For W2Se3S (P2/m), the biaxial strain in the (001) plane is varied until the calculated density equals 9.012 g/cm³ within 0.020 g/cm³. All runs use PBE+D3(BJ) in VASP 6.6.1. Calculations are available only at the settings -1, 0, +1 and +2 %.

Starting at +2 %, the calculation produces 8.858 g/cm³. It is established that stretching a crystal usually lowers its density. Since the value so far is too low, the search moved to +1 %, where the calculation gave 9.001 g/cm³. Since this value is within the tolerance of the target value, no further runs are needed.